The strain along [001] under uniaxial stress at which the volume per atom of HfMoP2 (Imm2) reaches 16.094 Å³ within 0.009 Å³ is sought. It is determined by PBE calculations with VASP 6.6.1. Results can be obtained at -2.4, -1.6, -0.8 and 0 % and at no intermediate or additional settings.

Starting at 0 %, the result is 16.150 Å³.

It is known that stretching a crystal usually gives it more volume. With the current value too high, -0.8 % was therefore chosen next, and 16.092 Å³ was obtained.

The search ends at -0.8 %, where 16.092 Å³ is obtained, meeting the target of 16.094 Å³ after two runs.

From interpolation between the runs, about -0.772 % would give exactly 16.094 Å³.